Suppose we need the mean nearest-neighbour distance of ScTaSi2O8 (I-4m2) to be 1.714 Å, within 0.001 Å. Calculations with MACE-MPA-0 in MACE tell us which biaxial strain in the (110) plane achieves this. Calculations are available only at the following settings: -0.75, 0, +0.75 and +1.5 %.

The search opens with a run at 0 %, which gives 1.718 Å.

With the result too high, we can rely on a simple physical fact: stretching a crystal usually moves its atoms apart. The setting that this suggests next is -0.75 %, and it gives 1.714 Å.

The result lies within the tolerance of the target value, so no further runs are needed.